The task is to find, among 9 crystals of four elements, one with a longitudinal speed of sound of 8.15 km/s within 0.10 km/s. Candidates are calculated one by one with WC in SIESTA.

For each candidate, the mean atomic mass is already available:

```
candidate,mean atomic mass (u)
Ba2ZrSnO6 (Fm-3m),58.1
Ca6Sb2AsN (Fm-3m),57.3
Cu2HgSiTe4 (I-42m),108.3
InTlAg2S4 (I-4),82.9
ZnAlSbSe (R3m),73.3
Zn3CdSeS3 (P3m1),60.5
Li2LuYF8 (I-4),35.8
KLaTi2O6 (Fm-3m),37.0
Al2CuAuSe4 (I-4),78.8
```

For crystals of four elements, earlier results link a higher mean atomic mass to a lower longitudinal speed of sound in most cases. The choice of the next candidate follows this trend. First comes Cu2HgSiTe4. Its longitudinal speed of sound is 3.54 km/s. Too low, so the search moves to a lower mean atomic mass. The choice is KLaTi2O6, with 37.0 u, which gives 8.22 km/s. This is the crystal that was looked for, and the search stops here.